Which of 12 crystals that contain magnesium has a formation energy of −2.160 eV/atom, within 0.090 eV/atom? To answer this, the formation energy of one candidate after another is calculated with vdW-DF-C09 in SIESTA. For each candidate, the mean nearest-neighbour distance has been computed before. The following table lists these values.

| candidate | mean nearest-neighbour distance (Å) |
|---|---|
| MgIn2SiO6 (P-6m2) | 1.93 |
| Mg2HfTiO6 (Fm-3m) | 2.10 |
| MgCd2Cl6 (P-31m) | 2.56 |
| LiMg2Ga (Heusler) | 2.88 |
| Mg10GaBi (C2) | 3.10 |
| MgZnCd2Se4 (Cm) | 2.54 |
| Mg3As2 (P-3m1) | 2.68 |
| MgZn2CdO4 (Pm) | 1.99 |
| Mg10AlBi (C2) | 3.11 |
| MgZnO2 (P3m1) | 1.98 |
| Mg2SeS (Cm) | 2.51 |
| Mg3Sb2 (P-3m1) | 2.89 |

Among crystals that contain magnesium, a larger mean nearest-neighbour distance has mostly gone together with a higher formation energy in earlier results, and the search uses this as a guide. We begin with Mg3As2, for which the calculation gives −0.645 eV/atom. The result lies above the target, so the next choice is MgZn2CdO4, with a smaller mean nearest-neighbour distance of 1.99 Å. This gives −1.848 eV/atom. Since the last result is too high, MgIn2SiO6 is chosen next for its smaller mean nearest-neighbour distance of 1.93 Å. The calculation gives −2.098 eV/atom. That value is close enough to the target of −2.160 eV/atom, so this crystal is the one sought.